For VSi2 (P6_422), the mean nearest-neighbour distance should come to 2.4981 Å, within 0.0006 Å, and the task is to find the strain along [11-20] under uniaxial stress that does this. Calculations are made with SevenNet-0 in SevenNet. Runs are possible only at the following settings: -2.4, -1.6, -0.8 and 0 %.

The first run, at 0 %, gives 2.4968 Å.
The starting point was the extreme setting, and the value it produced was too low. Because no setting lies further out, the remaining candidates are all on one side. Running -0.8 % gives 2.4997 Å.
The target of 2.4981 Å sits between the results for -0.8 % and 0 %, two neighbouring settings, and neither result is close enough. So the search stops here without a match. The closest run is 0 %, which gives 2.4968 Å. A straight line between the two results would cross the target at about -0.36 %.